This section describes a search among 11 films that contain iridium for a surface energy of 2.729 J/m², with a tolerance of 0.050 J/m². Calculations are performed with PBE in VASP 6.6.1, one candidate at a time. For each candidate, the mean nearest-neighbour distance obtained in earlier calculations is shown below.

| candidate | crystal structure | film | mean nearest-neighbour distance (Å) |
|---|---|---|---|
| PtIrSi2(010) | P2_1/m | 3.6 Å | 2.37 |
| NiIr2(0001) | CdI2 type | 12.8 Å | 2.58 |
| Co4Ir(100) | C2/m | 3.6 Å | 2.40 |
| Ir2Ru(0001) | CdI2 type | 6.7 Å | 2.65 |
| NiIrGe2(100) | Pmn2_1 | 5.4 Å | 2.41 |
| Co3Ir(110) | Cmc2_1 | 4.4 Å | 2.44 |
| IrMoO5(010) | Amm2 | 9.9 Å | 1.88 |
| Ir2P(111) | antifluorite | 16.1 Å | 2.40 |
| Al3NiRhIr(110) | P4mm | 4.2 Å | 2.52 |
| CoIrRu(100) | Imm2 | 4.0 Å | 2.47 |
| NiIr(110) | P4/mmm | 7.5 Å | 2.55 |

In earlier results for films that contain iridium, the surface energy is mostly higher when the mean nearest-neighbour distance is larger. The selection of candidates is based on this.

1. The calculation of Co3Ir(110) is carried out first and gives 2.643 J/m².
2. The last result falls short of the target. A candidate with a larger mean nearest-neighbour distance is therefore calculated: CoIrRu(100) (2.47 Å), which yields 2.763 J/m².

The target is thereby met within the tolerance, and this crystal is taken as the one looked for.